# Control of strain normal to the plane in WSe2 (P6_3/mmc) by biaxial strain in the (0001) plane

In this example, runs with MACE-MPA-0+D3(BJ) in MACE are made at different settings of biaxial strain in the (0001) plane until the strain normal to the plane of WSe2 (P6_3/mmc) lies within 0.100 % of 0.670 %. Only the settings -3, -1.5, +1.5 and +3 % can be computed.

The search starts at +1.5 %. The result there is -0.620 %. The value so far is too low. Since a crystal that is stretched in a plane usually gets thinner across it, the next setting is -1.5 %, which gives 0.681 %. This agrees with the target of 0.670 % to within the tolerance, which ends the search after two runs.